At which biaxial strain in the (001) plane does the in-plane stress of W3Mo5 (C2) reach −4.380 GPa, within 1.000 GPa? PET-OMAD-S calculations in UPET 0.3.1 are used to find out. The accessible settings are limited to -2.4, -1.2, +1.2 and +2.4 %.

Starting from +1.2 % gives 4.641 GPa. Because more stretching needs more tensile stress, a value that is too high points to −1.2 % as the next setting. That run gives −4.955 GPa. This is within the tolerance, so the search ends after two runs.